Searching films that contain indium for a given ionisation energy

Here the question is which of 8 films that contain indium has an ionisation energy of 5.5 eV, within 0.1 eV. To answer it, I calculate the ionisation energy with PBE in VASP 6.6.1, one crystal at a time.

The following table lists the band gap for every candidate, as known from earlier calculations.

| candidate | crystal structure | film | band gap (eV) |
|---|---|---|---|
| GaInCu2O4(11-20) | P-3m1 | 4.8 Å | 0.29 |
| LaInO3(001) | Pnma | 8.7 Å | 1.92 |
| Al2InAs3(010) | Imm2 | 12.4 Å | 0.90 |
| InCuTe2(010) | C2/m | 4.1 Å | 1.52 |
| Ga2InAs3(11-20) | P3m1 | 6.3 Å | 0.44 |
| In2SeS(100) | Pmn2_1 | 8.2 Å | 1.31 |
| AlGaIn2Sb4(11-20) | R3m | 6.8 Å | 0.23 |
| In2Te3(11-20) | R-3m | 4.3 Å | 1.15 |

Among films that contain indium, a larger band gap mostly goes with a higher ionisation energy, as earlier results show. This tells me which candidate to try.

For InCuTe2(010), the first crystal I calculate, the result is 5.3 eV.

That is too low, so I turn to a crystal with a larger band gap: LaInO3(001), whose band gap is 1.92 eV. It gives 5.5 eV.

This candidate is the one I wanted, found after two runs.